One candidate at a time, PET-OMAD-S calculations in UPET 0.3.1 give the entropy at 298 K of 10 crystals of space group I4/mmm until one reaches 14.2 J/(K·mol of atoms), within 0.9 J/(K·mol of atoms).

Candidates and their volume per atom, from earlier calculations:

| candidate | volume per atom (Å³) |
|---|---|
| WSi2 | 13.378 |
| Sc2Al5Rh | 16.281 |
| ZrH2 | 8.927 |
| ZrPd2Si2 | 15.472 |
| Sc2AlIn5 | 21.088 |
| VSi2 | 12.514 |
| Al2Ru | 13.661 |
| TiH2 | 6.951 |
| TaW2 | 16.289 |
| Sc2InN3 | 11.636 |

Earlier results for crystals of space group I4/mmm show that a larger volume per atom mostly goes with a higher entropy at 298 K. This guides the choice.

Starting with Sc2Al5Rh gives 27.1 J/(K·mol of atoms).

The last result is above the target, so the search moves to a smaller volume per atom. Sc2InN3, with 11.636 Å³, gives 18.7 J/(K·mol of atoms).

A straight line through the last two results puts the target at a volume per atom of about 9.148 Å³. Closest among those left is ZrH2 (8.927 Å³), which gives 11.7 J/(K·mol of atoms).

The search ends without a match. Judging by the results so far and the rule behind the search, the wanted crystal should have a volume per atom between 8.927 Å³ and 11.636 Å³. None of the untried candidates falls in that range. The closest result was that of ZrH2, at 11.7 J/(K·mol of atoms).